The search looks for the share of As replaced by Sn that brings the lattice parameter a of SrCuAs (P6_3/mmc) to 4.2308 Å within 0.0010 Å, using PET-OMAD-S calculations in UPET. Only the settings 0, 4.17, 6.25 and 12.5 % are available for runs.

Starting at 12.5 %, the result is 4.2378 Å.
Result of the first run, at the edge of the range: too high. The search therefore moves to the only side left and runs 4.17 %, obtaining 4.2256 Å.
Drawing a straight line through the last two runs puts the target at about 7.7 %. The run at 6.25 %, nearest to it, gives 4.2306 Å.
The result lies within the tolerance of the target, and the search stops after three runs.